# Screening crystals of two elements for a target minimum direct gap

Using VASP with PBEsol+D3(BJ), the workflow calculates the minimum direct gap of 8 crystals of two elements one by one until it finds a value of 0.74 eV, within 0.10 eV. The geometries entering the workflow had already been relaxed using r2SCAN, not the method of the property calculations. The mean atomic mass of every candidate is already known and is listed in the table below.

<table>
<tr><th>candidate</th><th>mean atomic mass (u)</th></tr>
<tr><td>SiC (P6_3mc)</td><td>20</td></tr>
<tr><td>ZnSe (wurtzite)</td><td>72</td></tr>
<tr><td>CuP2 (P2_1/c)</td><td>42</td></tr>
<tr><td>BaSi2 (Pnma)</td><td>64</td></tr>
<tr><td>Cu2S (P4_32_12)</td><td>53</td></tr>
<tr><td>MgH2 (rutile)</td><td>9</td></tr>
<tr><td>Mg2C (antifluorite)</td><td>20</td></tr>
<tr><td>Al2O3 (R-3c)</td><td>20</td></tr>
</table>

Among crystals of two elements, earlier results show that those with a higher mean atomic mass mostly have a smaller minimum direct gap. This guides the choice of the next candidate.

The first calculation, for SiC, yields 3.23 eV.

This is too high, so the next candidate should have a higher mean atomic mass. The choice is Cu2S, whose mean atomic mass is 53 u, and it gives 0.83 eV.

At 0.83 eV, the value for Cu2S satisfies the target of 0.74 eV, so the search stops here after two runs.